Exercise: which of 12 crystals of space group I-4 has a band gap of 4.5 eV, within 0.2 eV? The band gap is calculated with PBEsol in VASP, one candidate at a time.

Below, volume per atom for each candidate, taken from earlier calculations.

| candidate | volume per atom (Å³) |
|---|---|
| LiSnBO4 | 11.1 |
| AlAsO4 | 16.5 |
| CaMgInAgSe4 | 28.6 |
| AlGa4Bi5 | 31.8 |
| HfSi5N8 | 10.5 |
| AlInCuAuTe4 | 29.6 |
| AlGaIn2As4 | 25.3 |
| InCu2BTe4 | 25.2 |
| ScPO4 | 21.7 |
| Zn2AlPN4 | 10.4 |
| CaMgSi2P4 | 20.5 |
| Al2InAgTe4 | 29.4 |

For crystals of space group I-4, earlier results show that those with a larger volume per atom mostly have a smaller band gap, so the choice follows volume per atom.

1. Calculating CaMgInAgSe4 first yields a band gap of 1.2 eV.
2. Since the value is too low, AlAsO4 follows, its volume per atom being smaller at 16.5 Å³. It yields 4.4 eV.

The search ends here: this crystal is the one sought, after two runs.